**Shear strain between [11-20] and [0001] as a means of setting the band gap of ZnS (R3m)**

Calculations with PBE in VASP are used to locate the shear strain between [11-20] and [0001] at which the band gap of ZnS (R3m) reaches 2.00 eV to within 0.01 eV. Runs are limited to 0, +1.5, +3 and +4.5 %, and no intermediate settings are available.

At 0 %, the starting point, the result is 2.04 eV.

A value that is too high at the outermost setting leaves only one direction for the search. The next run therefore used +1.5 %, and the value obtained was 2.03 eV.

This step went the right way without reaching the target. Continuing in the same direction to +4.5 % gives 1.96 eV.

The last two results define a straight line that meets the target at about +2.8 %. At +3 %, the nearest setting available, the value is 2.00 eV.

With this, the target of 2.00 eV is met within the tolerance, and the search stops here.

For reference, every run discussed so far is summarised below, in the order in which it was made.

<table>
<tr><th>strain (%)</th><th>band gap (eV)</th></tr>
<tr><td>0</td><td>2.04</td></tr>
<tr><td>1.5</td><td>2.03</td></tr>
<tr><td>4.5</td><td>1.96</td></tr>
<tr><td>3</td><td>2.00</td></tr>
</table>